The task is to find the strain along [0001] under uniaxial stress that brings the mean nearest-neighbour distance of Al2InSb3 (P3m1) to 2.7173 Å, within 0.0006 Å. Each run is a calculation with SevenNet-l3i5 in SevenNet. Runs are possible at -0.5, 0, +0.5 and +1 %, and at no other setting.

At 0 %, the starting point, the value is 2.7211 Å. The current value is too high. We recall that stretching a crystal usually moves its atoms apart. This points to -0.5 % as the next setting, and the calculation gives 2.7172 Å. The target of 2.7173 Å is thus met. The search required two runs. If we interpolate between the runs, exactly 2.7173 Å corresponds to about -0.487 %.